Task: find which of 9 crystals that contain molybdenum has a volume per atom of 17.8 Å³, within 0.1 Å³. The volume per atom is calculated for one candidate at a time, with GFN1-xTB in tblite. Known mean atomic mass for all candidates:

```
candidate,structure,mean atomic mass (u)
TaWMo2Se3S5,Pm,79
W2Mo2Se7S,P3m1,95
TaMo3Se2S6,Pm,68
NbMo3Se8,Pmm2,84
TiW2MoS8,Pmm2,64
NbWMo2S8,Imm2,60
WMoSe3S,P3m1,91
W2MoSe3S3,Cm,89
WMoSe6,P4cc,94
```

Earlier results for crystals that contain molybdenum show that a higher mean atomic mass mostly goes with a larger volume per atom. This guides the choice.

The first run is on WMoSe3S. It gives 18.7 Å³. The result is above target. We move to a lower mean atomic mass and pick W2MoSe3S3 (89 u). Result: 18.0 Å³. Above target. Next candidate: NbMo3Se8, whose mean atomic mass is lower at 84 u. Result: 19.2 Å³. For NbMo3Se8 the result moved away from the target. The mean atomic mass is a rough guide only. We continue. A lower mean atomic mass should bring the value down, so we try TaMo3Se2S6 (68 u) and find 17.8 Å³. This is the crystal that was looked for. The search ends after four runs.